Here we look for a crystal with a transverse speed of sound of 2.938 km/s, within 0.040 km/s, among 10 crystals that contain aluminium. One candidate at a time is calculated with PBE using GPAW 26.7.0.

Before starting, here is the mean atomic mass of each candidate, which is already known.

| candidate | mean atomic mass (u) |
|---|---|
| AlGaSe3 (Cc) | 66.72 |
| AlGaSbAs (P3m1) | 73.35 |
| AlGa5As6 (Cm) | 68.76 |
| AlAg3 (Cu3Au type) | 87.65 |
| Ba2AlAs (Amm2) | 94.14 |
| AlN (wurtzite) | 20.49 |
| Al3InAs4 (P-43m) | 61.93 |
| BaAlGa (P-6m2) | 78.01 |
| AlGaIn2As4 (P-4m2) | 78.25 |
| GaAlSb2 (R3m) | 85.06 |

Since earlier results for crystals that contain aluminium show that a higher mean atomic mass mostly comes with a lower transverse speed of sound, the mean atomic mass gives us a hint about where to look.

1. Starting with AlGaSe3, the calculation yields 2.143 km/s.
2. That falls short, so the next candidate is Al3InAs4, with a lower mean atomic mass of 61.93 u. Its result is 2.931 km/s.

This crystal matches the target, which ends the search after two runs.